Calculations with PET-OMAD-S in UPET were used to find the share of Pb replaced by Sn giving PbTe (rock salt) a volume per atom of 33.2 Å³, within 0.1 Å³. Runs were possible only at the following settings: 0, 25, 50, 75 and 100 %.

The first run, at 100 %, gave 31.0 Å³.

After the first run at an extreme setting gave a value that was too low, the search was limited to settings on one side. The result for 50 % was 32.3 Å³.

The last two runs, joined by a straight line, met the target near 15 %. The next run used 25 %, as near as was available, and gave 32.9 Å³.

The right way, but not far enough: a run at 0 %, further along, gave 33.4 Å³.

No setting met the tolerance. The target of 33.2 Å³ lay between the results for the neighbouring settings 0 % and 25 %, but neither was close enough. The closer of the two was 0 %, with 33.4 Å³. A straight line between the two results reached the target at about 10 %.